For Cd4TeSeS2 (Pm), which share of Cd replaced by Zn gives a lattice parameter b of 4.086 Å, within 0.020 Å? We answer this with calculations in VASP 6.6.1, using PBEsol. A run may be requested at 0, 37.5, 50, 75 and 100 %, but not at any other setting.

Starting at 75 %, we obtain 4.033 Å. Too low, then. Since one run alone does not indicate the direction, we make a second at 100 % and obtain 3.962 Å. Drawing a straight line through the last two results, we expect the target at about 56 %. The nearest setting we can use is 50 %. It gives 4.082 Å. Since this is close enough to 4.086 Å, the search ends at this point.